I tried to determine the share of Y replaced by La at which YAl2 (cubic Laves) reaches a density of 4.3 g/cm³, allowing a deviation of 0.1 g/cm³. All runs were done with PBE in VASP 6.6.1. Only 0, 25, 50, 75 and 100 % could be used as settings in my runs.

For a starting point I chose 75 %. This gave 4.5 g/cm³. With the value too high and only one point so far, I needed a second run to see the trend. At 50 % I got 4.3 g/cm³. That is close enough to the target of 4.3 g/cm³, and the search ended after two runs.